This search looks for a crystal among 10 crystals that contain calcium whose maximum zone-centre phonon frequency without LO shift comes to 462.56 cm⁻¹, to within 20.00 cm⁻¹. Each is calculated in turn with MACE-MPA-0 in MACE.

Mean atomic mass, already available, per candidate:

| candidate | structure | mean atomic mass (u) |
|---|---|---|
| CaAl2PbO6 | P4/mmm | 39.72 |
| CaLa2SiO6 | R-3 | 44.20 |
| Ca2ScTaO6 | Fm-3m | 40.21 |
| BaCaNb2O6 | P4mm | 45.92 |
| CaAg4Bi2 | R-3m | 127.07 |
| Ca2TaFeO6 | P4/mmm | 41.29 |
| NaCa2V3O10 | P4/mmm | 26.00 |
| CaMnSnO4 | Imma | 39.67 |
| CaGeCO | P3m1 | 35.18 |
| BaCaHg2O4 | P4/mmm | 80.32 |

Among crystals that contain calcium, earlier results link a higher mean atomic mass to a lower maximum zone-centre phonon frequency without LO shift in most cases. The search uses this to pick the next candidate. First candidate: Ca2TaFeO6. Maximum zone-centre phonon frequency without LO shift: 722.99 cm⁻¹. The result is above target, so BaCaHg2O4, with a higher mean atomic mass of 80.32 u, is next. It gives 475.22 cm⁻¹. Target met. This crystal ends the search after two runs.